Let us find the biaxial strain in the (10-10) plane at which MoP (WC type) reaches a maximum zone-centre phonon frequency without LO shift of 428.8 cm⁻¹, to within 2.0 cm⁻¹. We try settings one at a time, calculating each with VASP 6.6.1 at the r2SCAN level. The available settings are limited to -2, -1, 0, +1 and +2 %.

The first run, at 0 %, gives 408.5 cm⁻¹.

Since the result is too low and one point says nothing about the trend, we also try -2 %. This gives 428.8 cm⁻¹. This meets the target of 428.8 cm⁻¹ within the tolerance, which took two runs in all.